# Tuning the maximum zone-centre phonon frequency without LO shift of GaInAs2 (P-4m2) through the biaxial strain in the (001) plane

The task was to set the biaxial strain in the (001) plane so that GaInAs2 (P-4m2) had a maximum zone-centre phonon frequency without LO shift of 244.86 cm⁻¹, within 0.70 cm⁻¹. Calculations with r2SCAN in VASP answered it. The available settings were -0.8, 0, +0.8 and +1.6 %. No others could be used.

We started at 0 %. The result was 249.32 cm⁻¹. The value lay above the target. One run could not tell us which way to move. At +0.8 %, we got 244.80 cm⁻¹. That met the tolerance. The search was over after two runs.